Target Fermi velocity of NbC (rock salt): scan over pressure

The task was to find the pressure at which the Fermi velocity of NbC (rock salt) reached 8.18 ×10⁵ m/s, within 0.01 ×10⁵ m/s. This was answered with calculations using PBEsol in GPAW. Runs were limited to 0, 1.5, 3 and 4.5 GPa, and the answer was sought among these settings only.

A first run was made at 3 GPa. It gave 8.24 ×10⁵ m/s. The value was above the target. Since a single run gave no direction, we tried 4.5 GPa next, which gave 8.27 ×10⁵ m/s. From the last two runs, a linear estimate placed the target near 0.0 GPa. We used the closest available setting, 0 GPa, and obtained 8.18 ×10⁵ m/s. This met the requirement, and no further runs were made.